**Determination of the shear strain between [110] and [001] that yields a prescribed mean nearest-neighbour distance in BaNbO3 (cubic perovskite)**

The shear strain between [110] and [001] at which the mean nearest-neighbour distance of BaNbO3 (cubic perovskite) reaches 2.2428 Å, within 0.0006 Å, is sought here by calculations with PBE in CP2K. The settings considered here are restricted to 0, +1.5, +3 and +4.5 %.

A first calculation at 0 % gives 2.2445 Å.

The first calculation used the setting at one end of the range and gave a value above the target. The search was accordingly restricted to the remaining side, where +3 % yielded 2.2384 Å.

A linear estimate from the last two runs places the target near +0.8 %. The closest setting available is +1.5 %, and it yields 2.2414 Å.

The results for 0 % and +1.5 % lie on either side of 2.2428 Å, and no other settings are available between them. Since both miss the tolerance, the search is concluded without success. The closer result, 2.2414 Å, belongs to +1.5 %, and a linear estimate places the target near +0.8 %.